**Mean nearest-neighbour distance of BaO2 (I4/mmm) as a function of biaxial strain in the (110) plane**

At what biaxial strain in the (110) plane does the mean nearest-neighbour distance of BaO2 (I4/mmm) equal 1.9025 Å to within 0.0030 Å? This is determined by MACE-MPA-0 calculations in MACE. The set of permitted settings is restricted to -2, -1, 0, +1 and +2 %.

Run 1: at 0 %, result 1.8902 Å. It is known that stretching a crystal usually moves its atoms apart. With the present value too low, the next run uses +1 % and gives 1.9039 Å. The tolerance is met, and no further runs are needed. The search took two runs.